**Screening crystals that contain molybdenum by formation energy**

Question: which of 11 crystals that contain molybdenum reaches a formation energy of -0.791 eV/atom, within 0.020 eV/atom? I answer it one calculation at a time, with r2SCAN+D3(BJ) in VASP.

Each candidate's mean nearest-neighbour distance, taken from earlier calculations, is shown below.

| candidate | structure | mean nearest-neighbour distance (Å) |
|---|---|---|
| W3MoTe3SeS4 | Pm | 2.49 |
| TaWMo2S8 | Imm2 | 2.41 |
| WMoTeS3 | Cm | 2.45 |
| TaMoTe2S2 | P3m1 | 2.55 |
| W3MoTe5Se3 | Pm | 2.63 |
| MoSeS | P-6m2 | 2.45 |
| Mo2Se3S | P-6m2 | 2.50 |
| TaMoSe2S2 | P3m1 | 2.49 |
| MoS2 | P6_3/mmc | 2.40 |
| Ti2WMoSe8 | P-6m2 | 2.54 |
| NbW2MoSe8 | Pmm2 | 2.53 |

My choice follows earlier results for crystals that contain molybdenum, in which the formation energy is mostly higher where the mean nearest-neighbour distance is larger.

I begin with TaWMo2S8 and get a formation energy of -1.079 eV/atom. Too low a result was obtained, and the next candidate, W3MoTe3SeS4, was picked for its larger mean nearest-neighbour distance of 2.49 Å. Its result is -0.607 eV/atom. Too high. Moving to a smaller mean nearest-neighbour distance, the next choice is WMoTeS3 (2.45 Å), which yields -0.793 eV/atom. This crystal fits, which ends the search.